The task here is to find the pressure at which the lattice parameter a of NaZnCO3F (P-6m2) comes to 4.908 Å, within 0.006 Å. We answer it by calculation with MACE-MPA-0+D3(BJ) in MACE 0.3.16. We are restricted to the settings 0, 2, 4 and 6 GPa, since these are the only ones for which calculations can be run.

The first run, at 0 GPa, gives 4.957 Å.

It helps here to recall that pressure usually shortens the lattice parameters. The value obtained so far is too high, so the next run uses 4 GPa, on the side this indicates, and yields 4.865 Å.

The last two runs, joined by a straight line, point to roughly 2.1 GPa. At 2 GPa, the nearest available setting, the result is 4.908 Å.

This lies within the tolerance of the target, so the search ends after three runs.